In search of the right biaxial strain in the (0001) plane: the electronic permittivity of MgZnO2 (R3m)

My question here is simple: what biaxial strain in the (0001) plane brings the electronic permittivity of MgZnO2 (R3m) to 3.952, give or take 0.006? To find out, I ran PBEsol calculations in VASP 6.6.1. Only the following settings could be computed: 0, +0.8, +1.6 and +2.4 %.

At 0 %, the result is 3.912. Because I had started at an extreme setting and fallen short, there was only one direction left to go. I moved to +1.6 % and obtained 3.963.

The target falls somewhere between 0 % and +1.6 %. At +0.8 %, between the two, I get 3.935. Neither +0.8 % nor +1.6 % comes close enough, even though these neighbouring settings bracket the target of 3.952. Of the two, +1.6 % gets nearer, with 3.963. Drawing a straight line between their results, I estimate the target would be reached at about +1.29 %.